This search covers 8 crystals that contain hafnium. The goal is a maximum atomic spin moment of 0.65 μB within 0.01 μB, and we calculate candidates one at a time using TPSS in VASP. All calculations start from structures relaxed with PBEsol.

Earlier calculations give the density of states near the Fermi level of each candidate, listed below.

\begin{tabular}{lrr}
\hline
candidate & structure & DOS within 0.2 eV of the Fermi level (states/eV per atom) \\
\hline
HfVS4 & P-4m2 & 0.5 \\
Sr2HfRuO6 & C2/m & 0.3 \\
HfRuPb2O6 & C2/m & 0.3 \\
SrHfRu2O6 & Fm-3m & 0.6 \\
HfRuSn2O6 & C2/m & 0.3 \\
ZrHf2Cr2N5 & R3m & 0.2 \\
Ca2HfRuO6 & C2/m & 0.3 \\
ZrHfVN3 & Imm2 & 0.4 \\
\hline
\end{tabular}

Past results for crystals that contain hafnium point the way: a higher density of states near the Fermi level has mostly come with a smaller maximum atomic spin moment, and the choice follows from that.

To start, we calculate ZrHf2Cr2N5 and get 2.45 μB.

The result is too high, so the next density of states near the Fermi level should be higher. SrHfRu2O6 has 0.6 states/eV per atom. It gives 0.65 μB.

That fits the target of 0.65 μB, so this crystal is the answer.